To find a crystal among 15 copper-doped crystals with a maximum gap near the Fermi level of 1.72 eV (within 0.06 eV), I calculated candidates one at a time using r2SCAN+rVV10 in the unnamed plane-wave code.

From earlier calculations, the distance to the site's neighbours of each candidate is already known:

| candidate | crystal structure | defect | mean distance to neighbours (Å) |
|---|---|---|---|
| PtS | P4_2/m | Cu-doped, cell of 32 atoms | 2.34 |
| ZnSnAs2 | I-42d | Cu-doped, cell of 32 atoms | 2.36 |
| Nb2O5 | C2/c | Cu-doped, cell of 42 atoms | 1.97 |
| AlAgO2 | P6_3/mmc | Cu-doped, cell of 32 atoms | 1.94 |
| GeSe | Pnma | Cu-doped, cell of 32 atoms | 2.32 |
| GaSb | zinc blende | Cu-doped, cell of 32 atoms | 2.50 |
| Sb2S3 | Pnma | Cu-doped, cell of 40 atoms | 2.40 |
| MgTiNi2Sb2 | I-42d | Cu-doped, cell of 24 atoms | 2.62 |
| SnPb3O4 | I4mm | Cu-doped, cell of 32 atoms | 1.94 |
| Ta2NiO6 | P4_2/mnm | Cu-doped, cell of 36 atoms | 2.09 |
| SnS2 | CdI2 type | Cu-doped, cell of 27 atoms | 2.42 |
| NaCdSb | Pnma | Cu-doped, cell of 24 atoms | 2.72 |
| TiZnO3 | R3c | Cu-doped, cell of 40 atoms | 2.09 |
| InSe | R3m | Cu-doped, cell of 28 atoms | 2.72 |
| Hf3N4 | I-43d | Cu-doped, cell of 28 atoms | 2.35 |

Earlier results for copper-doped crystals show that those with a larger distance to the site's neighbours mostly have a smaller maximum gap near the Fermi level, which helps guide the choice.

Starting with Cu-doped Hf3N4, the result is 1.04 eV. Since the result is below the target, I picked Cu-doped Nb2O5, with a smaller distance to the site's neighbours of 1.97 Å, and got 1.69 eV. This crystal matches 1.72 eV within tolerance, which ends the search.